**Searching crystals that contain zinc for a chosen density**

Among 12 crystals that contain zinc, we look for one with a density of 13.33 g/cm³, within 0.40 g/cm³. The density is calculated with PET-OMAD-S using UPET, for one candidate after another.

For each candidate we already know the mean atomic mass, as the following table shows.

```json
[
  {"candidate": "Mg2ZnAg", "structure": "Heusler", "mean atomic mass (u)": 55},
  {"candidate": "Zn3CdO4", "structure": "Amm2", "mean atomic mass (u)": 47},
  {"candidate": "ZnAgPt6", "structure": "P4/mmm", "mean atomic mass (u)": 168},
  {"candidate": "Zn2GaCuS4", "structure": "I-42m", "mean atomic mass (u)": 49},
  {"candidate": "Zn3TeS2", "structure": "Cmc2_1", "mean atomic mass (u)": 65},
  {"candidate": "ZnInPTe", "structure": "R3m", "mean atomic mass (u)": 85},
  {"candidate": "ZnCdTe2", "structure": "P4/mmm", "mean atomic mass (u)": 108},
  {"candidate": "MgZn3Cd3Se7", "structure": "R3m", "mean atomic mass (u)": 79},
  {"candidate": "ZnCu", "structure": "R-3m", "mean atomic mass (u)": 64},
  {"candidate": "MgZn3SeS3", "structure": "P3m1", "mean atomic mass (u)": 49},
  {"candidate": "ZnPdF6", "structure": "R-3", "mean atomic mass (u)": 36},
  {"candidate": "ZnHgTeS", "structure": "R3m", "mean atomic mass (u)": 106}
]
```

Among crystals that contain zinc, earlier results show a general pattern: where the mean atomic mass is higher, the density is mostly higher as well. This helps guide the search.

The first candidate is Zn3CdO4, with a density of 6.04 g/cm³. As the value falls short of the target, a crystal with a higher mean atomic mass is chosen next. This is ZnHgTeS, at 106 u, and the result is 6.66 g/cm³. Below the target: a higher mean atomic mass is needed, and ZnAgPt6, at 168 u, gives 18.73 g/cm³. This is too high, so a crystal with a lower mean atomic mass comes next: ZnCdTe2, with 108 u. It gives 7.19 g/cm³. After four runs, it is worth taking stock. The rule behind the search, together with the values computed so far, places the wanted mean atomic mass between 108 u and 168 u. None of the candidates left to try has a value in that interval, so the search stops at this point. Of the crystals computed, ZnAgPt6 came closest, at 18.73 g/cm³.